### Screening films with (11-20) faces for a target surface energy

To find which of 12 films with (11-20) faces has a surface energy of 0.59 J/m² within 0.09 J/m², candidates are calculated one at a time with PET-MAD-S 1.6 in UPET.

The table below lists the mean nearest-neighbour distance of every candidate, taken from earlier calculations.

```
candidate          crystal structure   film  mean nearest-neighbour distance (Å)
Li2MgGe2Sn(11-20)                R3m  4.5 Å                                 2.65
CaZnCdSb2(11-20)                P3m1  9.1 Å                                 2.82
NaNbO3(11-20)                    R3c  5.5 Å                                 1.97
ZrTaNb2N4(11-20)                P3m1  7.5 Å                                 2.13
CaSi2(11-20)               CdI2 type  9.7 Å                                 2.61
MgB2(11-20)                   P6/mmm  6.2 Å                                 1.89
MgZnHgTe3(11-20)                P3m1  9.0 Å                                 2.69
Pb2SeS(11-20)                   R-3m  8.5 Å                                 2.77
Sr2IBrCl2(11-20)                 R3m  9.6 Å                                 2.94
ZnSiBi2(11-20)                   R3m  9.0 Å                                 2.67
ZnCdHgSe3(11-20)                P3m1  4.2 Å                                 2.48
Ga2InAs3(11-20)                 P3m1  4.1 Å                                 2.44
```

Among films with (11-20) faces, a larger mean nearest-neighbour distance has mostly gone with a lower surface energy in earlier results, and the search uses this as a guide.

For the first candidate, Pb2SeS(11-20), the result is 0.28 J/m². Since the value is too low, the search turns to a smaller mean nearest-neighbour distance, choosing Li2MgGe2Sn(11-20) (2.65 Å). It gives 0.62 J/m². That matches the target of 0.59 J/m², and the search stops with this crystal.